Our question is this: which share of S replaced by Te brings the lattice parameter a of GeS (rock salt) to 5.8744 Å, to within 0.0300 Å? To find out, we run calculations with PET-MAD-S 1.6 in UPET 0.3.1. The available settings are 0, 25, 50, 75 and 100 %, and runs can only be done at these values.

The first run, at 100 %, gives 5.9729 Å. Here is what we know so far: the first run used the end of the range, and its value is too high. The remaining settings all lie on one side of it. Trying 50 % next, we get 5.7365 Å.

A straight line through the last two runs reaches the target at about 79 %. The nearest setting available is 75 %, and it gives 5.8586 Å. That is close enough to the target of 5.8744 Å, so the search stops here after three runs.

Here are all the runs from this walkthrough, shown in the order we ran them.

| share replaced (%) | a (Å) |
|---|---|
| 100 | 5.9729 |
| 50 | 5.7365 |
| 75 | 5.8586 |